Search over pressure for a target mean nearest-neighbour distance of NbC (rock salt)

Runs with PBEsol in Quantum ESPRESSO were carried out on NbC (rock salt) to find the pressure that gives a mean nearest-neighbour distance of 2.2135 Å, within 0.0005 Å. Runs are possible at 0, 1.5, 3 and 4.5 GPa and at no other settings.

A first run was made at 0 GPa, giving 2.2236 Å. With the value so far being too high, the search is moved towards 1.5 GPa, because pressure usually brings the atoms closer together. This run gives 2.2202 Å.

According to a straight line through the last two points, the target lies at about 4.5 GPa. A run at the nearest setting, 4.5 GPa, yielded 2.2135 Å. The tolerance is met, so the search is ended here.